For ZnS (rock salt), the aim is to find the share of S replaced by Se at which the maximum zone-centre vibration frequency becomes 296.67 cm⁻¹, within 5.00 cm⁻¹. This was done with r2SCAN, using the unnamed plane-wave code. I should say that runs are possible at 0, 16.7, 50, 83.3 and 100 % and at nothing in between.

At 83.3 %, the first calculation gave 212.64 cm⁻¹. That is too low, and from one run alone it isn't clear which way to go, so the second run was at 100 %. It gave 187.25 cm⁻¹.

A linear estimate from the last two runs gives about 28 %. The next run was therefore at 16.7 %, the nearest available setting, with a result of 295.88 cm⁻¹. That meets the target within the tolerance, so there was no need to go further. In all, the search used three runs.